### Finding the pressure that gives AlAgSeO (Pmm2) a chosen change in volume per atom

The task is to find the pressure at which AlAgSeO (Pmm2) has a change in volume per atom of -2.2 %, to within 0.6 %. The calculations use PBE+D3(BJ) in VASP. Only the following settings are available for runs: 0.5, 1, 1.5 and 2 GPa.

We begin at 2 GPa and obtain -13.6 %.

An initial calculation at the limit of the range gave a value below the target. Only settings in one direction are therefore left, and 1 GPa follows with -4.2 %.

The change was in the right direction but too small. Going further, to 0.5 GPa, we find -2.3 %.

This result is close enough to the target of -2.2 %, and we stop here after three runs.

The runs discussed so far are summarised below, in the sequence in which they were performed.

```
pressure (GPa),change in volume (%)
2,-13.6
1,-4.2
0.5,-2.3
```